Adjusting the Fermi velocity of Fe2CoCu (P2/m) by varying the biaxial strain in the (001) plane

Our question concerns Fe2CoCu (P2/m): for which biaxial strain in the (001) plane is its Fermi velocity equal to 2.855 ×10⁵ m/s, within a tolerance of 0.010 ×10⁵ m/s? We answer it by calculation, using VASP with PBE. In the present case, a calculation can be run at 0, +1.2, +2.4 and +3.6 % only.

We begin at 0 % and obtain 2.985 ×10⁵ m/s.

Since the first run sat at the edge of the available settings and its value was too high, the remaining settings all lie on one side. Of these, +2.4 % is tried next and gives 2.851 ×10⁵ m/s.

The result meets the target of 2.855 ×10⁵ m/s within the tolerance, and no further runs are needed.